### Matching the maximum zone-centre phonon frequency without LO shift to a target across crystals that contain indium

One of 11 crystals that contain indium is wanted whose maximum zone-centre phonon frequency without LO shift is 611.79 cm⁻¹ within 20.00 cm⁻¹. The maximum zone-centre phonon frequency without LO shift comes from MACE-MPA-0 runs in MACE, one crystal per run.

For every candidate, the mean nearest-neighbour distance is already available from previous calculations and is listed below.

| candidate | mean nearest-neighbour distance (Å) |
|---|---|
| AlIn6BN8 (P-42m) | 1.9223 |
| InCuO (Aem2) | 2.0071 |
| GaInAsP (Pmn2_1) | 2.4524 |
| AlInSn2O6 (R3) | 2.0246 |
| In2CS (R3m) | 2.2792 |
| LuYIn2O6 (Imm2) | 2.1518 |
| ScIn2N3 (P-3m1) | 2.3077 |
| YSc2InN4 (Pmmm) | 2.3109 |
| Ga3InB4O12 (R32) | 1.5154 |
| Ti4In2BO (P-3m1) | 2.3564 |
| In2CuBiSe2 (I-4m2) | 2.6273 |

Guide for the choice: in earlier results for crystals that contain indium, the maximum zone-centre phonon frequency without LO shift was mostly lower where the mean nearest-neighbour distance was larger.

The calculation for YSc2InN4, the first candidate, yields 587.69 cm⁻¹.

Since that is too low, In2CS, with a smaller mean nearest-neighbour distance of 2.2792 Å, is next. Result: 444.39 cm⁻¹.

In2CS breaks the rule of thumb: its result lies further from the target, so more than the mean nearest-neighbour distance plays a part. Since that is too low, LuYIn2O6, with a smaller mean nearest-neighbour distance of 2.1518 Å, is next. Result: 605.93 cm⁻¹.

This crystal matches the target value 611.79 cm⁻¹, so the search stops after three runs.